## Selecting from crystals of space group Pn-3m by density

Among 10 crystals of space group Pn-3m, I searched for one whose density is 2.3 g/cm³ to within 0.3 g/cm³. Each candidate was calculated separately with PET-MAD-S 1.6 in UPET.

Known mean atomic mass of the candidates:

```
candidate  mean atomic mass (u)
Mg3P2                      27.0
Sn3Bi2                    154.8
In2O                       81.9
Zn3As2                     69.2
Na2O                       20.7
Hg2O                      139.1
Au2S                      142.0
Zn3P2                      51.6
Mg3BeC2                    17.7
Zn3Sb2                     87.9
```

Earlier results for crystals of space group Pn-3m show that those with a higher mean atomic mass mostly have a higher density. I use this to guide the choice.

I began with Au2S, whose density I calculated as 9.5 g/cm³.

The result is above the target. Next came Na2O, with a lower mean atomic mass of 20.7 u, which gave 1.7 g/cm³.

The two latest results, joined by a straight line, point to a mean atomic mass of roughly 30.0 u. I chose Mg3P2, whose mean atomic mass of 27.0 u is closest, and got 2.1 g/cm³.

With this result inside the tolerance, I have found the crystal, after three runs.